# Data on BaTiO3 (P4mm): strain along [110] under uniaxial stress and the resulting band gap

The question is which strain along [110] under uniaxial stress gives BaTiO3 (P4mm) a band gap of 3.21 eV, within 0.01 eV. It is answered by calculations with G0W0@PBE, carried out in VASP 6.6.1. All crystal structures were relaxed beforehand with PBEsol. Calculations are available only at the following settings: -2.4, -1.2, 0, +1.2 and +2.4 %.

The first run, at −2.4 %, gives 3.40 eV. The first run was made at a setting at one end of the range, and its value was too high, so only settings on one side remain. The next run therefore uses −1.2 %, which gives 3.37 eV. That moved towards the target without reaching it, so the search goes further, to 0 %, which gives 3.33 eV. The last two runs, joined by a straight line, point to about +3.6 %. The nearest setting that can be used is +2.4 %, giving 3.21 eV. This value is acceptable, being within the tolerance, and the search concludes with four runs in all.

The complete record of these runs follows, arranged in the order in which they were performed.

```
strain (%)  band gap (eV)
−2.4                 3.40
−1.2                 3.37
0                    3.33
2.4                  3.21
```